Among 11 films with (110) faces that contain copper, we look for a work function of 4.651 eV, within 0.040 eV, and run PBEsol in the unnamed plane-wave code on one candidate at a time. Each candidate already has a calculated mean nearest-neighbour distance, shown in the table.

| candidate | crystal structure | film | mean nearest-neighbour distance (Å) |
|---|---|---|---|
| In2Cu3Au9Sn4(110) | – | 8 Å, Sn at the surface | 2.768 |
| Li4Cd2CuAg(110) | – | 9 Å, Cu at the surface | 2.631 |
| TaAlCu2(110) | P4/mmm | 6.1 Å | 2.531 |
| V3CuRu2(110) | – | 13 Å, Cu at the surface | 2.527 |
| Ti3CuAu2(110) | – | 7 Å, Cu at the surface | 2.602 |
| In2CuAu3(110) | P4mm | 7.5 Å | 2.764 |
| Mg3CuO4(110) | – | 12 Å, Cu at the surface | 2.051 |
| NiCu(110) | P4/mmm | 8.7 Å | 2.437 |
| Ni2Cu5(110) | – | 9 Å, Ni at the surface | 2.408 |
| Al2NiCu(110) | P4/mmm | 10.2 Å | 2.465 |
| AlNiCu(110) | – | 12 Å, Al at the surface | 2.426 |

Earlier work on films with (110) faces that contain copper shows the work function mostly falling as the mean nearest-neighbour distance rises, so candidates with a larger mean nearest-neighbour distance are expected to have a smaller work function. Our first calculation, on Ti3CuAu2(110), returns 3.884 eV. Too low. The next candidate, Ni2Cu5(110), has a smaller mean nearest-neighbour distance (2.408 Å) and yields 4.676 eV. Ni2Cu5(110) yields 4.676 eV and so meets the target. The search takes two runs.